# Adjusting pressure to reach a target mean nearest-neighbour distance in KLaTiO4 (P4/nmm)

Calculations at the PET-OMat-S level in UPET are used here to find at which pressure the mean nearest-neighbour distance of KLaTiO4 (P4/nmm) equals 2.0917 Å, within 0.0020 Å. We can run the calculations at 0, 2.5, 5 and 7.5 GPa, and at no other settings.

A first run at 2.5 GPa comes out at 2.1203 Å. So far the result is too high. It is known that pressure usually brings the atoms closer together. Following this, the search moves to 5 GPa and obtains 2.1047 Å. Next, 7.5 GPa is chosen as the setting nearest to 7.1 GPa, where a straight line through the last two runs meets the target. It gives 2.0913 Å. Here the result falls within the tolerance around the target 2.0917 Å, and the search ends.